Among 12 crystals of three elements, we looked for one with a Debye temperature of 534.88 K, allowing 20.00 K, and evaluated the candidates one by one with PBEsol in the unnamed code. The table below lists the mean nearest-neighbour distance of each candidate, as known from earlier calculations.

```
candidate              mean nearest-neighbour distance (Å)
Ti6NO2 (P-31m)                                      2.0588
MnCd3Te4 (P-43m)                                    2.7326
Nb2MnGe (Ama2)                                      2.5000
FeNiSb (half-Heusler)                               2.4952
Ni2SnBi (P-3m1)                                     2.5690
ScIn3N4 (R3m)                                       2.1293
TaMoO4 (Cmmm)                                       1.9956
LaInGe (P6_3/mmc)                                   2.8735
TiNb2Ru3 (P4/mmm)                                   2.6757
HfTi2C3 (P-3m1)                                     2.1898
HfTiC2 (P4/nmm)                                     2.1583
TiGa2Ag (P-6m2)                                     2.7500
```

Since crystals of three elements with a larger mean nearest-neighbour distance have mostly shown a lower Debye temperature in earlier results, the candidates are chosen with this in mind.

Starting with TiGa2Ag, we obtain 359.93 K. Since the result is too low, we chose FeNiSb, whose mean nearest-neighbour distance is smaller at 2.4952 Å, and obtained 246.74 K. With FeNiSb the value moved the wrong way, so the mean nearest-neighbour distance is not the only factor at work, and we carried on with the remaining candidates. Since the result is too low, we chose TaMoO4, whose mean nearest-neighbour distance is smaller at 1.9956 Å, and obtained 547.41 K. The result falls within the tolerance, so this is the crystal the search was looking for.